For SiGe7 (Pmm2), we look for the biaxial strain in the (001) plane at which the density equals 4.781 g/cm³ within 0.005 g/cm³. Each run uses MACE-MPA-0 in MACE. The setting must come from the list -0.5, 0, +0.5 and +1 %, as these are the only values at which a run is possible.

We begin at 0 % and obtain 4.817 g/cm³. The value so far is too high. Since stretching a crystal usually lowers its density, the next run moves to +0.5 %, which gives 4.784 g/cm³. This lies within the tolerance, and the search ends after two runs.